The aim is to find, among 10 films that contain strontium, one whose ionisation energy is 7.79 eV to within 0.10 eV. Each candidate is calculated in turn with PBEsol, using CP2K. The geometries come from an earlier relaxation with r2SCAN. We already have the band gap for all candidates from earlier calculations. Here they are:

| candidate | crystal structure | film | band gap (eV) |
|---|---|---|---|
| SrF2(111) | fluorite | 13.2 Å | 6.49 |
| Sr2MgWO6(100) | I4/m | 8.2 Å | 1.88 |
| Sr3P4(010) | Fdd2 | 4.3 Å | 1.32 |
| RbSrCO3F(11-20) | P-6m2 | 7.9 Å | 3.50 |
| BaSrO2(11-20) | P-6m2 | 7.3 Å | 1.17 |
| Sr2ZrTiO6(100) | I4/m | 5.6 Å | 3.57 |
| SrCaCu2P2(11-20) | P-3m1 | 8.0 Å | 0.69 |
| BaSrCa2Sb2O(100) | I4mm | 9.6 Å | 0.50 |
| SrZrO3(100) | Pnma | 8.7 Å | 3.56 |
| Sr2PdO3(001) | Immm | 12.7 Å | 0.18 |

Among films that contain strontium, a larger band gap has mostly gone with a higher ionisation energy in earlier results. We use that to guide the choice.

We start with Sr2ZrTiO6(100), which gives an ionisation energy of 5.50 eV. Below the target. SrF2(111) has a larger band gap, 6.49 eV, and gives 7.81 eV. This is the crystal we were looking for, so the search stops here.